**Finding the strain along [1-100] under uniaxial stress that gives Sr3Ta2O8 (R-3m) a target density**

At which strain along [1-100] under uniaxial stress does the density of Sr3Ta2O8 (R-3m) reach 6.146 g/cm³, within 0.007 g/cm³? You answer this with PBEsol calculations in VASP. For this task, you pick your runs from -2, -1, 0, +1 and +2 % and from nothing else.

The search begins at 0 %, which gives 6.173 g/cm³. So far the result is too high. We know that stretching a crystal usually lowers its density. This tells us which side to search, and the next run uses +1 %, which gives 6.144 g/cm³. The value is within the tolerance, and the search ends after two runs. An interpolation between the runs puts exactly 6.146 g/cm³ at about +0.93 %.